## Biaxial strain in the (100) plane required for a target density in Hf2TiNbC4 (C2/m)

This record addresses the following question: at which biaxial strain in the (100) plane does the density of Hf2TiNbC4 (C2/m) reach 9.93 g/cm³, within 0.02 g/cm³? The answer is determined by calculations with PBEsol in the unnamed code. Results exist for the settings -1.6, -0.8, 0, +0.8 and +1.6 % only. Intermediate settings were not computed.

The search begins at −1.6 %, where the result is 10.23 g/cm³. As stretching a crystal usually lowers its density, and the value obtained so far was too high, the search continued with 0 %. The result was 10.00 g/cm³.

A straight line through the last two runs reaches the target at about +0.49 %. The nearest available setting is +0.8 %, which gives 9.88 g/cm³. The search ends without a match. Settings 0 % and +0.8 % are neighbours, and their results bracket 9.93 g/cm³, yet both fall outside the tolerance. Linear interpolation places the target at roughly +0.47 %. The nearest result is that of +0.8 %, namely 9.88 g/cm³.

All of the runs described in this section appear in the table below, ordered as they were performed.

| strain (%) | density (g/cm³) |
|---|---|
| −1.6 | 10.23 |
| 0 | 10.00 |
| 0.8 | 9.88 |